### Finding the share of Te replaced by S that gives Bi2Sb2Te3Se3 (Pm) a target formation energy

The task was to determine at which share of Te replaced by S Bi2Sb2Te3Se3 (Pm) has a formation energy of -0.330 eV/atom to within 0.005 eV/atom. I answered it with PET-MAD-S 1.6+D3(BJ) runs in UPET. Calculations can be carried out at 0, 33.3, 66.7 and 100 % and at no other setting.

I began with a run at 66.7 %, which gave -0.352 eV/atom. The value is below the target. To find the direction, I tried 33.3 %, which gave -0.333 eV/atom. The result lies within the tolerance of the target, so no further runs are needed.